# Selection by minimum direct gap among crystals that contain cadmium

From a set of 11 crystals that contain cadmium, a crystal with a minimum direct gap of 3.78 eV, within 0.10 eV, is to be found by successive PBEsol calculations with CP2K. Structural relaxation was performed separately, using r2SCAN, before the properties were computed. The table below lists the previously known mean atomic mass of each candidate.

| candidate | mean atomic mass (u) |
|---|---|
| MgZnCd2O4 (Amm2) | 47.31 |
| ZrCdN2 (P3m1) | 57.91 |
| HfCdO3 (R-3) | 67.78 |
| Zn2CdSe3 (Cmc2_1) | 80.01 |
| MgCd6Te6Se (Cm) | 110.24 |
| CaCdSi2O6 (C2/c) | 30.47 |
| MgZnCd2Te4 (Amm2) | 103.11 |
| MgCdTe2 (R3m) | 97.98 |
| CdSiO3 (C2/m) | 37.70 |
| Mg3Cd3Te5Se (P3m1) | 93.93 |
| CdHg5Se6 (P1) | 132.43 |

In previous results for crystals that contain cadmium, the mean atomic mass and the minimum direct gap tend to move in opposite directions, so a higher mean atomic mass is taken to indicate a smaller minimum direct gap when candidates are selected.

The search begins with MgZnCd2Te4, for which a minimum direct gap of 0.83 eV is calculated. The value falls short of the target, so a candidate with a lower mean atomic mass is chosen. For CaCdSi2O6 (30.47 u), 3.73 eV is obtained. This crystal is therefore the one sought, and the search was ended after two runs.